At what strain along [100] under uniaxial stress does CuAg (P4/mmm) reach a volume per atom of 14.09 Å³, to within 0.01 Å³? I run PBEsol calculations in Quantum ESPRESSO 7.5 to answer that. The available runs cover -2, -1, 0, +1 and +2 %, with nothing in between.

I start at 0 % and get 14.03 Å³. So far the value comes out too low. I choose +1 % next because stretching a crystal usually gives it more volume, and it gives 14.05 Å³. The linear estimate from the last two runs puts the target at about +3.0 %. At +2 %, the closest setting I can use, the value is 14.09 Å³. That is within the tolerance, and the search stops here.